Using PBEsol in GPAW, the biaxial strain in the (001) plane was adjusted from run to run to bring the density of Ga2HgS4 (Ama2) to 4.87 g/cm³, within 0.01 g/cm³. The available settings are limited to -1.2, 0, +1.2 and +2.4 %.

A first calculation at 0 % returns 4.91 g/cm³.

The current value is too high, and stretching a crystal usually lowers its density. The search therefore continued with +1.2 %, which produced 4.87 g/cm³.

The setting +1.2 % gives 4.87 g/cm³, which is close enough to 4.87 g/cm³. This concludes the search, after two runs.